The question was which of 12 crystals of space group P4mm came to a shear modulus of 77.07 GPa, within 2.00 GPa. Candidates were calculated one after the other with SevenNet-0 in SevenNet. The mean nearest-neighbour distance of each candidate was already known from earlier calculations:

| candidate | mean nearest-neighbour distance (Å) |
|---|---|
| NiCu2Ag | 2.536 |
| TiNbCr2C2 | 1.952 |
| Co2Ni3Cu3 | 2.478 |
| HfTiCu3 | 2.632 |
| Co2NiAg | 2.472 |
| Sc2Al3GaN6 | 2.031 |
| ZrTi2Pb3O9 | 2.046 |
| CoCuPtRu | 2.553 |
| ZnCrGaFe | 2.527 |
| Na2Ag2TeSe | 2.923 |
| Al4NiRhIr2 | 2.576 |
| MnFeNiPd | 2.480 |

For crystals of space group P4mm, earlier results showed mean nearest-neighbour distance and shear modulus moving in opposite directions: where the mean nearest-neighbour distance was larger, the shear modulus was mostly lower. The candidates were chosen accordingly.

First candidate: ZrTi2Pb3O9. Its shear modulus came out as 31.96 GPa. To bring the value up toward the target, a smaller mean nearest-neighbour distance was tried: TiNbCr2C2, at 1.952 Å, which gave 77.48 GPa. TiNbCr2C2 met the target with 77.48 GPa, after two runs.